I am looking for a crystal among 15 films with (110) faces whose electron affinity is 2.05 eV, within 0.10 eV. Each candidate is calculated in turn with LDA in SIESTA 5.4.2.

Earlier calculations already give the band gap for every candidate. These values are collected in the following table.

| candidate | crystal structure | film | band gap (eV) |
|---|---|---|---|
| ScAlN2(110) | P4/mmm | 6.4 Å | 1.2 |
| CdTe(110) | – | 9 Å, Te at the surface | 1.6 |
| SiC(110) | zinc blende | 9.2 Å, H-capped | 2.0 |
| Zr2Sn3O10(110) | – | 7 Å, Zr at the surface | 1.8 |
| BaSrTe2(110) | – | 9 Å, Ba at the surface | 1.9 |
| InCuTe2(110) | I-42d | 4.4 Å | 1.0 |
| Mg3Zn2O5(110) | – | 7 Å, Zn at the surface | 1.0 |
| GeSnSe2(110) | Cmc2_1 | 12.5 Å | 0.6 |
| InAs(110) | zinc blende | 8.8 Å | 0.9 |
| MgGeAs2(110) | I-42d | 4.2 Å | 1.1 |
| CuBr(110) | zinc blende | 10.1 Å | 1.2 |
| CsTl2I3(110) | – | 10 Å, Tl at the surface | 1.7 |
| CaTe(110) | rock salt | 15.6 Å | 1.3 |
| CsRb2I3(110) | – | 10 Å, Rb at the surface | 3.0 |
| Hg3TeSe2(110) | – | 7 Å, Se at the surface | 0.7 |

For films with (110) faces, earlier results suggest that a larger band gap mostly goes with a smaller electron affinity, and the choice of candidates follows this. The calculation for InCuTe2(110), the first candidate, gives 3.99 eV. The result is above the target. I turn to a crystal with a larger band gap, SiC(110) (2.0 eV), which gives 3.29 eV. Too high, so I pick CsRb2I3(110), whose band gap is larger at 3.0 eV. Its result is 1.95 eV. The search is complete after three runs, since this crystal is the one that was looked for.